Objective: a maximum zone-centre phonon frequency without LO shift of 209 cm⁻¹ ± 2 cm⁻¹ for K2CuBiBr6 (Fm-3m), reached by adjusting the pressure. Method: RPBE, run in SIESTA. Only 0, 1, 2 and 4 GPa are available as settings for the runs.

The first run, at 0 GPa, gives 170 cm⁻¹. Setting 1 GPa was chosen next. The first run, at the end of the available range, had given a value below the target, which leaves only settings on one side. The run with 1 GPa gives 181 cm⁻¹. Fitting a straight line to the last two results puts the target near 3.5 GPa. A run at 4 GPa, the nearest available setting, yields 209 cm⁻¹. This is within tolerance of the target, and the search ends.

All runs from this section are given below in order of execution.

| pressure (GPa) | max. phonon at Γ, no LO shift (cm⁻¹) |
|---|---|
| 0 | 170 |
| 1 | 181 |
| 4 | 209 |